Finding the strain along [010] under uniaxial stress that gives Si3GeO8 (Immm) a chosen mean nearest-neighbour distance

Calculations with rigid-ion Morse in LAMMPS are used to find the strain along [010] under uniaxial stress at which the mean nearest-neighbour distance of Si3GeO8 (Immm) comes to 1.8014 Å, within 0.0020 Å. Calculations can be run only at the settings -4.5, -3, -1.5 and 0 %, so the answer has to be taken from among these values.

The first run, at -1.5 %, gives 1.8161 Å. Here the value is too high, and stretching a crystal usually moves its atoms apart. This points to -4.5 % as the next setting, which yields 1.7844 Å.

Drawing a straight line through the two latest points puts the target at roughly -2.9 %. At -3 %, the nearest available setting, the result is 1.8013 Å. This is within the tolerance of the target, so the search ends after three runs.